### Control of the surface energy of Nb (bcc) by the thickness of a film with (311) faces

The aim is to find the thickness of a film with (311) faces that brings the surface energy of Nb (bcc) to 2.658 J/m² within 0.006 J/m². We calculate this with PBEsol in Quantum ESPRESSO. We compute this quantity only at 4, 4.5, 5 and 5.5 Å.

The first run, at 5.5 Å, gives 2.784 J/m².
Because the first run sits at an extreme setting and its value exceeds the target, every remaining candidate lies on one side. The next run uses 5 Å and yields 2.709 J/m².
Moving further, to 4.5 Å, gives 2.677 J/m², as the previous step went the right way but stopped short of the target.
We continue in the same direction to 4 Å, because the last step did not go far enough, and obtain 2.654 J/m².
The result meets the tolerance, and no further runs are needed.